Among 12 crystals of space group P-3m1, a crystal with a shear modulus of 18.16 GPa, within 2.00 GPa, is sought. The candidates are calculated individually with SevenNet-0 in SevenNet 0.13.0. For each candidate, the volume per atom has already been calculated. These values are as follows.

```
candidate   volume per atom (Å³)
Sc3C2Br                   15.673
LuYO3                     13.286
Mn3CdTe4                  24.758
Ag3Br2F                   21.390
Sn3TeSe2                  29.358
Sc9In2SnB3                20.621
KLiNb2Se4                 20.878
Ba3NbSn2O9                14.981
Al6CoNi2                  14.912
Co2Rh                     12.102
Ba3SeO2                   26.413
AlGaCu2Se4                23.096
```

Previous calculations on crystals of space group P-3m1 show that a lower shear modulus is mostly found together with a larger volume per atom. The next candidate is chosen with this in mind. The first candidate is Sc3C2Br, with a shear modulus of 47.02 GPa. The last value being too high, AlGaCu2Se4 follows, with a larger volume per atom of 23.096 Å³. It returns 17.59 GPa. Since the value is sufficiently close to the target of 18.16 GPa, this is the crystal that was being looked for. The search required two runs.